Which of the 10 crystals of two elements has a minimum direct gap of 3.9 eV, to within 0.2 eV? Calculations with TPSS in VASP answer this, taking one candidate at a time. All calculations use structures previously relaxed with PBE.

The following table gives the known mean atomic mass of all candidates.

| candidate | mean atomic mass (u) |
|---|---|
| RuGe (P2_13) | 86.85 |
| ZrO2 (Pnma) | 41.07 |
| AlP (zinc blende) | 28.98 |
| Si3Ge (P3m1) | 39.22 |
| Ge3N4 (P6_3/m) | 39.13 |
| Al2O3 (R-3c) | 20.39 |
| SiC (zinc blende) | 20.05 |
| SnO2 (P6_322) | 50.24 |
| OsSi (P2_13) | 109.16 |
| SnS2 (Fd-3m) | 60.94 |

Earlier results for crystals of two elements show that those with a higher mean atomic mass mostly have a smaller minimum direct gap. This guides the choice of the next candidate.

Calculation begins with RuGe, which gives 0.2 eV. The value is below the target, which calls for a lower mean atomic mass. AlP, at 28.98 u, gives 3.4 eV. The result falls short of the target. The next candidate has a lower mean atomic mass: Al2O3 (20.39 u), giving 6.0 eV. Search for 3.9 eV: closed without a match. The mean atomic mass sought lies between 20.39 u and 28.98 u, as inferred from the results so far and from the search rule. No remaining candidate lies in that interval. Best result: 3.4 eV, for AlP.